Search over the biaxial strain in the (001) plane for a desired maximum zone-centre phonon frequency without LO shift of Si7Sn (P-43m)

We want to find the biaxial strain in the (001) plane at which Si7Sn (P-43m) has a maximum zone-centre phonon frequency without LO shift of 468 cm⁻¹, allowing a tolerance of 1 cm⁻¹. The calculations use PBE in GPAW 26.7.0. The calculations are restricted to the following settings: -1, -0.5, 0, +0.5 and +1 %.

A first calculation at +1 % gives a value of 465 cm⁻¹.

With the first run at the extreme setting and its value too low, there is no room to move outward. The search proceeds with 0 % and obtains 472 cm⁻¹.

A straight line through the last two runs reaches the target at about +0.57 %. The nearest available setting is +0.5 %, which gives 468 cm⁻¹.

This is within the tolerance, and the search ends with three runs in total.